### Finding the pressure at which GaIn3Te4 (I422) reaches a target density

The task is to find the pressure at which GaIn3Te4 (I422) has a density of 6.30 g/cm³, to within 0.02 g/cm³. Calculations with r2SCAN, performed in VASP, provide the answer. Only the settings 0, 0.5, 1 and 1.5 GPa can be used in the calculations.

Starting at 0 GPa, the value comes out as 5.96 g/cm³. Because the current value is too low and pressure raises the density, the setting is moved accordingly. The run at 0.5 GPa gives 6.08 g/cm³. A straight line through the last two runs reaches the target at about 1.42 GPa. The nearest available setting is 1.5 GPa, which gives 6.31 g/cm³. This agrees with the target of 6.30 g/cm³ within the tolerance, which concludes the search after three runs.

For reference, the following table summarises every run in the sequence in which it was performed.

| pressure (GPa) | density (g/cm³) |
|---|---|
| 0 | 5.96 |
| 0.5 | 6.08 |
| 1.5 | 6.31 |